We want to find the pressure at which C (diamond) has a mean nearest-neighbour distance of 1.5379 Å, within 0.0009 Å. The runs are done with PBE in ABINIT. Keep in mind that calculations are available only at 0, 4, 8, 12 and 16 GPa, so the answer has to be one of these settings.

At 0 GPa, the first calculation yields 1.5470 Å.

So far the result is too high. Recall that pressure usually brings the atoms closer together. Following that, we try 8 GPa next and obtain 1.5378 Å.

The target is met within the tolerance, and the search is complete.